## Finding the biaxial strain in the (100) plane that gives VO2 (rutile) a chosen density

The aim is to find the biaxial strain in the (100) plane at which VO2 (rutile) has a density of 4.812 g/cm³, within 0.007 g/cm³. The runs use PBEsol in VASP. Runs can be made at -1.6, -0.8, 0, +0.8 and +1.6 % only.

A first calculation at 0 % yields 4.762 g/cm³.

The result so far was too low. Since stretching a crystal usually lowers its density, the next run used −0.8 %. It gave 4.793 g/cm³.

The last two runs define a straight line. It meets the target at about −1.29 %. The next run is at −1.6 %, the nearest setting. The result is 4.827 g/cm³.

The search ended without a suitable setting. The settings −1.6 % and −0.8 % are neighbours, and the target lies between their results. Neither result is within the tolerance. The closest is −1.6 %, with 4.827 g/cm³. Linear interpolation places the target of 4.812 g/cm³ at about −1.25 %.